Density of states near the Fermi level of Ni4Si3Ge (Pm) as a function of share of Ni replaced by Co

The share of Ni replaced by Co is varied until the calculated density of states near the Fermi level of Ni4Si3Ge (Pm) comes within 0.020 states/eV per atom of 0.403 states/eV per atom. All runs use PBEsol in VASP 6.6.1. No settings other than 0, 25, 50, 75 and 100 % are accessible to calculation.

The search begins at 25 %, where the result is 0.308 states/eV per atom. This value is too low, and a single run does not show which way to go. A second run is therefore made at 50 %, giving 0.362 states/eV per atom. Drawing a straight line through the two latest results gives about 69 % for the target. The run is made at 75 %, the nearest available setting, and yields 0.458 states/eV per atom. The search ended without a matching setting. The results for 50 % and 75 %, adjacent among the available settings, bracket the target of 0.403 states/eV per atom, yet both lie outside the tolerance. The nearest result, 0.362 states/eV per atom, belongs to 50 %, and a straight line between the two results reaches the target at approximately 61 %.